**ZrSeS (P-3m1): band gap as controlled by number of layers**

The aim is to find the number of layers at which ZrSeS (P-3m1) has a band gap of 0.28 eV (tolerance 0.04 eV). Calculations were run with PBE+D3(BJ) in GPAW. The available settings are limited to 1, 2, 3 and 4 layers.

The search begins at 4 layers, which yields 0.15 eV.
An undershoot at the very first run, which used the outermost setting, leaves a single direction open. Moving one step in that direction, to 2 layers, gives 0.64 eV.
The runs at 2 layers and 4 layers enclose the target, so the next setting is 3 layers, between them. The result is 0.28 eV.
This is within the tolerance of the target, so the search ends here.